Question: at which biaxial strain in the (001) plane does the volume per atom of HfO2 (P4_2/nmc) reach 11.72 Å³, within 0.04 Å³? Calculations with rev-vdW-DF2 in CP2K 2026.2 are used to answer it. Only the following settings can be checked: 0, +1.5, +3 and +4.5 %.

At 0 %, the starting point, the result is 10.88 Å³. Current result: too low. It is known that stretching a crystal usually gives it more volume. That points to +1.5 %, which gives 11.14 Å³. The next setting comes from a straight line through the last two runs, which hits the target at roughly +4.8 %. Nearest available is +4.5 %, with 11.73 Å³. This lies within tolerance of the target of 11.72 Å³, and the search ends after three runs.